## Change in volume per atom search among antimony-doped crystals

Candidates: 11 antimony-doped crystals. Target change in volume per atom -0.365 % ± 0.080 %. One calculation per candidate, PBE+D3(BJ), the unnamed code.

Distance to the site's neighbours for each candidate, from earlier calculations:

```
candidate	crystal structure	defect	mean distance to neighbours (Å)
Zr3TiSe7S	P3m1	Sb-doped, cell of 36 atoms	2.927
Pt2Se3S	P3m1	Sb-doped, cell of 36 atoms	2.630
NbWSe2S2	Cm	Sb-doped, cell of 36 atoms	2.838
WMo3Se3S5	Cm	Sb-doped, cell of 24 atoms	2.606
W4Te3Se5	Cm	Sb-doped, cell of 24 atoms	2.728
Nb2WMoS8	Pmm2	Sb-doped, cell of 48 atoms	2.572
Ga2TeSe	P-6m2	Sb-doped, cell of 32 atoms	2.618
PtSnTe4	P2/m	Sb-doped, cell of 24 atoms	3.003
GeSnS4	I4_1/a	Sb-doped, cell of 60 atoms	2.513
Ti4Te3Se3S2	P3m1	Sb-doped, cell of 36 atoms	2.979
Ta3NbSeS7	P3m1	Sb-doped, cell of 48 atoms	2.957
```

Previous results for antimony-doped crystals: larger distance to the site's neighbours, mostly smaller change in volume per atom. Used to order the candidates. Start with Sb-doped Pt2Se3S: 0.675 %. Above target, so larger distance to the site's neighbours next: Sb-doped W4Te3Se5, distance to the site's neighbours 2.728 Å, gives 0.278 %. Linear estimate puts the distance to the site's neighbours at about 2.887 Å, so Sb-doped Zr3TiSe7S (2.927 Å) is next. It gives -0.358 %. This is the crystal sought. Search closed.